The search covers 8 crystals of four elements, looking for a minimum direct gap of 1.8 eV with a tolerance of 0.1 eV. Each candidate is calculated separately with PBE0 in VASP. The calculations rest on structures relaxed earlier with PBEsol. The search can draw on the mean atomic mass, which is known for every candidate:

```
candidate	structure	mean atomic mass (u)
ScAl4GaN6	Cm	26
Sr2InPO6	Fm-3m	42
Sc3GaInN5	I4mm	39
ScZnGaO4	R3m	35
Al3Ga2SbAs4	R3m	64
Y2AlGa3N6	P3m1	42
Sr2TiSnO6	I4/m	44
Al6Sb3AsP2	Pmm2	55
```

The choice is guided by earlier results for crystals of four elements: in these, a higher mean atomic mass mostly comes with a smaller minimum direct gap. Calculation starts with ScZnGaO4, whose minimum direct gap comes out at 4.9 eV. This is too high, so a crystal with a higher mean atomic mass is next: Al6Sb3AsP2, with 55 u. It gives 2.2 eV. The next candidate, Al3Ga2SbAs4, has a higher mean atomic mass of 64 u, chosen because the last result was too high. Its result is 1.8 eV. This is the crystal sought, and the search ends.